A crystal is sought among 15 crystals of space group I-4m2 whose elastic constant C13 lies within 4 GPa of 132 GPa. The candidates are calculated in turn with PET-OMAD-S, run in UPET.

Earlier calculations give the following values of volume per atom for the candidates.

| candidate | volume per atom (Å³) |
|---|---|
| GaIn2As3 | 26.4 |
| ZrSi4Ge5 | 22.5 |
| AlGa2N3 | 11.1 |
| SrCuAuGe2 | 19.5 |
| In5Sb2As3 | 30.7 |
| AlGa2P3 | 20.2 |
| SrZnPdSi2 | 18.0 |
| Al2InSbN2 | 16.9 |
| BaMgGa3 | 23.1 |
| Cd2HgTe2Se | 32.2 |
| MgZn2Se3 | 23.6 |
| AlGa2Sb3 | 28.7 |
| HfPtRuSi2 | 15.2 |
| Al5As2P3 | 21.4 |
| Sc2AlGa2N5 | 12.3 |

For crystals of space group I-4m2, earlier results suggest that a larger volume per atom usually comes with a lower elastic constant C13, so the choice follows that trend.

First, AlGa2P3 is calculated, with an elastic constant C13 of 60 GPa.

The last value is too low. Choosing a smaller volume per atom leads to Sc2AlGa2N5, with a volume per atom of 12.3 Å³, which gives 132 GPa.

In total two runs were needed, and the crystal found is Sc2AlGa2N5, with 132 GPa.